Among 14 crystals with the Heusler structure that contain silver, we looked for one with a formation energy of -0.20 eV/atom, within 0.02 eV/atom. The formation energy was calculated with PBEsol in Quantum ESPRESSO, candidate by candidate. The volume per atom of every candidate was already known from earlier calculations. Here they are.

| candidate | volume per atom (Å³) |
|---|---|
| MgAg2Au | 17.01 |
| Y2AgAu | 22.59 |
| HfInAg2 | 18.53 |
| CuAgAu2 | 15.61 |
| NbCo2Ag | 13.20 |
| Ni2AgSn | 14.08 |
| YAg2Sn | 20.47 |
| Mg2AgRh | 15.89 |
| CoAg2Sn | 16.46 |
| MgInAg2 | 18.26 |
| Mg2AgSb | 20.88 |
| Al2NiAg | 13.74 |
| ScAlAg2 | 17.24 |
| MgZn2Ag | 15.68 |

We relied on a trend seen in crystals with the Heusler structure that contain silver. Where the volume per atom was larger, the formation energy was mostly lower. The next candidate was picked on that basis.

First came Y2AgAu. Its formation energy was -0.61 eV/atom. The result was below the target. We chose MgInAg2, whose volume per atom was smaller at 18.26 Å³. It gave -0.19 eV/atom. This was the one. It met the target of -0.20 eV/atom, and the search ended after two runs.